**Selection of crystals of space group Imm2 by bulk modulus**

Which of 13 crystals of space group Imm2 has a bulk modulus of 92 GPa, to within 6 GPa? To answer this, the bulk modulus is calculated for individual candidates in turn, using PET-MAD-S 1.6 in UPET.

The candidates and their mean nearest-neighbour distance, as obtained in earlier calculations, are listed in the table below.

```
candidate   mean nearest-neighbour distance (Å)
Cd4HgTe4S                                  2.73
Zn2BeS3                                    2.19
Ga3In2Sb5                                  2.69
Al4GaAs2P3                                 2.39
Al3P2N                                     2.07
GeSnPb2C2                                  2.31
Zn5SeS4                                    2.34
BeCd2SeS2                                  2.28
Ti2NbWO8                                   1.96
HfNbW2Mo2                                  2.79
AlIn2As2P                                  2.52
Ga5Sb2As2P                                 2.46
Ga5P4N                                     2.20
```

For crystals of space group Imm2, earlier results indicate that the bulk modulus is mostly lower where the mean nearest-neighbour distance is larger. This trend is used to select the next candidate.

A first calculation, for GeSnPb2C2, gives 71 GPa. To raise the result, the next crystal has a smaller mean nearest-neighbour distance: Ga5P4N, at 2.20 Å. Its calculation gives 91 GPa. The target is met by Ga5P4N, at 91 GPa. In total, two runs were required.